## Al2SbAs (R3m): finding the biaxial strain in the (11-20) plane that gives the wanted mean nearest-neighbour distance

Goal: a mean nearest-neighbour distance of 2.5189 Å for Al2SbAs (R3m), within 0.0010 Å, by adjusting the biaxial strain in the (11-20) plane. Calculations: CHGNet 0.3.0, the chgnet package. Runs are possible at -2, -1, 0, +1 and +2 % and at no other settings.

Starting at 0 %, I get 2.5280 Å. The result so far is too high. Since stretching a crystal usually moves its atoms apart, I moved to -1 %, which gives 2.5191 Å. That is within the tolerance, so the search ends here.